The question addressed is which share of Ba replaced by Sr gives BaZrO3 (cubic perovskite) a band gap of 3.24 eV to within 0.01 eV. The answer comes from a series of PBE calculations in the unnamed code. No runs can be made between the listed settings, which are 0, 25, 50, 75 and 100 %.

The search begins at 0 %, where the calculation gives 3.18 eV.

With the starting setting at the edge of what is available and its result below the target, the search can only proceed in one direction. It moves to 25 %, where the calculation returns 3.21 eV.

Drawing a straight line through the two most recent results puts the target near 50 %, so the next run uses the closest available setting, 50 %, and obtains 3.24 eV.

This result lies within the tolerance around the target of 3.24 eV, so the search stops here after three runs.